## Candidates with a given longitudinal speed of sound from crystals that contain iron

This section looks for a crystal among 10 crystals that contain iron whose longitudinal speed of sound is 4.9 km/s, within 0.1 km/s. Candidates are calculated one after another with MACE-MPA-0 in MACE. Each candidate's mean nearest-neighbour distance comes from earlier calculations and is shown in the following table.

\begin{tabular}{lrr}
\hline
candidate & structure & mean nearest-neighbour distance (Å) \\
\hline
FePdB2 & Imma & 2.0211 \\
FeNi4Pd2Pt & P4mm & 2.5527 \\
Al2Fe & I4/mmm & 2.4657 \\
FeGePb & Pbcm & 2.6669 \\
SrCaFe4As4 & Cmmm & 2.4844 \\
FeNi6Pt & Pmm2 & 2.5114 \\
MnFe3Ni5Pt3 & Pmmm & 2.5364 \\
FeAu7 & Fm-3m & 2.9196 \\
MgFeS2O8 & C2/m & 1.5759 \\
Fe2PdIr & P4/mmm & 2.6568 \\
\hline
\end{tabular}

For crystals that contain iron, earlier results suggest that the longitudinal speed of sound is mostly lower where the mean nearest-neighbour distance is larger. Candidates are chosen with this in mind. Starting with FeNi4Pd2Pt, the calculation gives 5.2 km/s. The result exceeds the target. Moving to a larger mean nearest-neighbour distance, the next candidate is FeGePb (2.6669 Å), which gives 2.9 km/s. With the result too low, Fe2PdIr follows, having a smaller mean nearest-neighbour distance of 2.6568 Å. It gives 4.7 km/s. After three runs, the search ends without a match. Judging from the computed results and the search rule, the mean nearest-neighbour distance of the wanted crystal is expected to lie between 2.5527 Å and 2.6568 Å. No remaining candidate has a mean nearest-neighbour distance in that interval. The closest result was that of Fe2PdIr, with 4.7 km/s.